Tuning the band gap of LiC (Immm) through the biaxial strain in the (001) plane

This section asks which biaxial strain in the (001) plane gives LiC (Immm) a band gap of 3.07 eV, within 0.01 eV. Each run is a PBEsol calculation in Quantum ESPRESSO 7.5. Runs are only possible at the following settings: -0.8, 0, +0.8 and +1.6 %.

We start at 0 %, which gives 3.14 eV. This is too high, and a single run does not show which way to go, so a second run follows at −0.8 %. It gives 3.07 eV. That is within the tolerance, so the search stops here.